Using LAMMPS 22 Jul 2025 with EAM, we search for the biaxial strain in the (0001) plane at which the mean nearest-neighbour distance of NiCu (R-3m) equals 2.46 Å, allowing 0.01 Å. Runs can be performed at -2, -1, 0, +1 and +2 %, but not at any intermediate setting.

At 0 %, the first result is 2.51 Å. The result so far is too high. Since stretching a crystal usually moves its atoms apart, we move to -2 %, which gives 2.46 Å. The result falls within the tolerance, and no further runs are needed.